# Target uniaxial stress of Rb2BrF (P4/mbm): scan over strain along [100] under uniaxial stress

The uniaxial stress of Rb2BrF (P4/mbm) was to be brought to -0.128 GPa, within 0.020 GPa, by choice of the strain along [100] under uniaxial stress. The runs used PBE in the unnamed code. The set of settings was fixed in advance at -1, -0.5, +0.5 and +1 %, so runs could be made at these values only.

The search began at +0.5 %, which gave 0.119 GPa. The value so far was too high. Since more stretching needs more tensile stress, the next run used -0.5 %, which gave -0.121 GPa. This was within the tolerance, and the search ended after two runs.